**Finding the biaxial strain in the (001) plane at which Au (fcc) reaches a wanted strain normal to the plane**

Using LAMMPS with EAM, we search for the biaxial strain in the (001) plane at which the strain normal to the plane of Au (fcc) equals 1.59 %, allowing 0.20 %. Runs can be performed at -1, -0.5, +0.5 and +1 %, but not at any intermediate setting.

At -0.5 %, the first result is 0.87 %. Given that a crystal that is stretched in a plane usually gets thinner across it, we step from a result that is too low to -1 %. There we find 1.73 %. That result meets the target of 1.59 % within the tolerance, and we stop after two runs.